At what thickness of a hydrogen-capped film with (110) faces does the band gap of SiGe (zinc blende) reach 1.014 eV, to within 0.030 eV? This is answered with a series of PBE calculations in VASP. The workflow supports runs at the following settings only: 6, 7.9, 9.9 and 11.9 Å.

We start at 9.9 Å, which gives 1.123 eV. The result exceeds the target. To establish the direction, a further run is made at 7.9 Å, returning 1.276 eV. That step was in the wrong direction. A run at 11.9 Å instead returns 1.030 eV. With this value inside the tolerance, the workflow finishes.